# Choosing the share of Br replaced by Se that gives BeBr2 (Ibam) a target maximum gap near the Fermi level

We want the share of Br replaced by Se that brings the maximum gap near the Fermi level of BeBr2 (Ibam) to 5.93 eV, with a tolerance of 0.10 eV. To find it, we run calculations with r2SCAN+D3(BJ) in VASP at several settings. For this exercise, a calculation can be done at 0, 5, 12.5 and 25 %, but not in between or beyond these values.

At 5 %, the first calculation gives 4.16 eV. We are below the target and need a second point to find the direction. At 25 %, the result is 3.73 eV.

Since the last step took us further from the target, we go the other way to 0 %. This gives 5.95 eV. This is within the tolerance, so the search ends here.